### How the biaxial strain in the (010) plane was adjusted to set the mean nearest-neighbour distance of Si3Ge2C (Cm)

In this example we wanted to know at which biaxial strain in the (010) plane the mean nearest-neighbour distance of Si3Ge2C (Cm) reached 2.129 Å, within 0.001 Å. We answered this with PBEsol calculations in GPAW 26.7.0. We restricted ourselves to -1, 0, +1 and +2 %, because no calculations could be carried out at any other setting.

The first run, at 0 %, gave 2.110 Å. At this point the value was too low. We knew that stretching a crystal usually moves its atoms apart, so we chose +1 % as the next setting, on the side that this pointed to. It gave 2.119 Å. Using a linear estimate from the last two runs, we expected the target at about +2.1 %. The run at +2 %, the nearest available setting, gave 2.129 Å. That result fell within the tolerance of the target, and we ended the search after three runs.